The c-axis lattice thermal conductivity at 300 K of Al4C3 (R-3m) is calculated at several values of strain along [0001] under uniaxial stress with PBEsol in VASP 6.6.1, until it reaches 21.3 W/(m K) to within 0.1 W/(m K). Calculations are available only at 0, +0.75, +1.5 and +2.25 %.

The first run, at 0 %, gives 24.0 W/(m K). With the first result too high at an end of the range, only one side of the settings was left to try. Setting +1.5 % came next and yielded 22.2 W/(m K). A linear estimate from the last two runs puts the target at roughly +2.25 %. The closest setting available is +2.25 %, and it gives 21.4 W/(m K). As this is within the tolerance around the target, the search ends.

Each calculation mentioned above appears in the following table, ordered as it was run.

```
strain (%)  c-axis lattice thermal conductivity at 300 K (W/(m K))
0                                                             24.0
1.5                                                           22.2
2.25                                                          21.4
```